Using the unnamed code with r2SCAN+D4, 9 films with (001) faces are screened one at a time for a surface energy of 0.42 J/m², within 0.05 J/m². Earlier calculations give the mean nearest-neighbour distance for every candidate, as listed below.

```
candidate,crystal structure,film,mean nearest-neighbour distance (Å)
Sr3SiO(001),Pnma,14.1 Å,2.6406
SrSi2(001),P4_332,9.7 Å,2.6351
In(001),fcc,9.2 Å,3.3074
Al(001),fcc,4.0 Å,2.8117
Th2CeO6(001),Immm,5.8 Å,2.3258
Sr2NF(001),Fd-3m,13.2 Å,2.5545
LaSb(001),rock salt,16.4 Å,3.2369
ZnSb2(001),Pa-3,13.1 Å,2.7383
Al2Ga2SiO8(001),C2/m,7.5 Å,1.7845
```

Within films with (001) faces, the mean nearest-neighbour distance and the surface energy have tended to move in opposite directions: those with a larger mean nearest-neighbour distance mostly have a lower surface energy. This informs the choice.

First up is Sr2NF(001), at 0.61 J/m².

Too high. Moving to a larger mean nearest-neighbour distance, the next candidate is ZnSb2(001) (2.7383 Å), which gives 0.42 J/m².

The crystal meets the requirement, so no further candidates are checked. Total: two runs.